## Tuning the in-plane stress of ZnPdO2 (Pmna) by biaxial strain in the (010) plane

I now ask what biaxial strain in the (010) plane brings the in-plane stress of ZnPdO2 (Pmna) to -1.357 GPa, allowing a tolerance of 0.300 GPa. To find out, I carried out a series of MACE-MPA-0 calculations in MACE. Calculations are available only at the following settings: -2, -1, +1 and +2 %.

At +2 %, the starting point, the result is 2.982 GPa. The search has so far produced a value that is too high. As more stretching needs more tensile stress, the setting to try next is -1 %. Its result is -1.565 GPa. With this result inside the tolerance, no further runs are needed. The search took two runs. Interpolation between the calculated points places exactly -1.357 GPa at approximately -0.86 %.